The task was to find, among 16 crystals that contain phosphorus, one whose minimum direct gap was 0.900 eV within 0.030 eV. Candidates were calculated one at a time with WC in GPAW 26.7.0. The structures had been relaxed beforehand with r2SCAN. The table gives the mean atomic mass of each candidate, known in advance.

<table>
<tr><th>candidate</th><th>structure</th><th>mean atomic mass (u)</th></tr>
<tr><td>CsPH2O4</td><td>P2_1/m</td><td>29</td></tr>
<tr><td>Al6PN5</td><td>Cm</td><td>22</td></tr>
<tr><td>GaIn2P3</td><td>Imm2</td><td>65</td></tr>
<tr><td>Ga2In2AsP3</td><td>Pm</td><td>67</td></tr>
<tr><td>Si5GeP8</td><td>Cc</td><td>33</td></tr>
<tr><td>AlIn2AsP2</td><td>Imm2</td><td>66</td></tr>
<tr><td>Al5Ga3As4P4</td><td>Cm</td><td>48</td></tr>
<tr><td>GaIn2AsP2</td><td>Imm2</td><td>73</td></tr>
<tr><td>Ba2TlPCl2</td><td>P-6m2</td><td>97</td></tr>
<tr><td>Sr2ZnP2</td><td>I4/mmm</td><td>61</td></tr>
<tr><td>In5AsP4</td><td>Cm</td><td>77</td></tr>
<tr><td>Ga3InP4</td><td>P3m1</td><td>56</td></tr>
<tr><td>AlGeP</td><td>P3m1</td><td>44</td></tr>
<tr><td>GaIn5P6</td><td>P3m1</td><td>69</td></tr>
<tr><td>Ga6As5P</td><td>Cm</td><td>69</td></tr>
<tr><td>Ga2SbP</td><td>Pmm2</td><td>73</td></tr>
</table>

In earlier results for crystals that contain phosphorus, the minimum direct gap was mostly smaller when the mean atomic mass was higher. The candidates were chosen with this in mind. The search began with Ga2SbP, at 0.167 eV. The value fell short of the target, so we moved to a lower mean atomic mass and took Sr2ZnP2 (61 u), which gave 0.912 eV. With this result the crystal was identified, and the search was complete.